This section follows a search among 10 crystals that contain sulfur for a band gap of 0.40 eV, within 0.10 eV, in which the candidates are calculated one at a time with GLLB-SC in GPAW. The geometries on which these values rest were obtained earlier by relaxation with PBEsol. Each candidate's mean atomic mass is known beforehand, as the following table shows.

| candidate | structure | mean atomic mass (u) |
|---|---|---|
| Zn4Be2Se3S3 | Cm | 51 |
| Cd6SeS5 | Cm | 76 |
| Bi2SO2 | I4/mmm | 96 |
| BaPb2S3 | P-3m1 | 108 |
| LiGaS2 | Pmn2_1 | 35 |
| CuBS2 | I-42d | 35 |
| Zn6Te2SeS3 | Pmm2 | 69 |
| GeSnTeS | R3m | 88 |
| MgZnCd2TeS3 | P1 | 67 |
| GeSn2Te2S | P3m1 | 100 |

Earlier results for crystals that contain sulfur show that those with a higher mean atomic mass mostly have a smaller band gap. This guides the choice among the candidates.

For the first candidate, CuBS2, the band gap is found to be 3.05 eV.

To bring the result down, a crystal with a higher mean atomic mass is chosen, namely GeSn2Te2S at 100 u, and it yields 0.33 eV.

This meets the target 0.40 eV within the tolerance, and the search among the crystals concludes after two runs.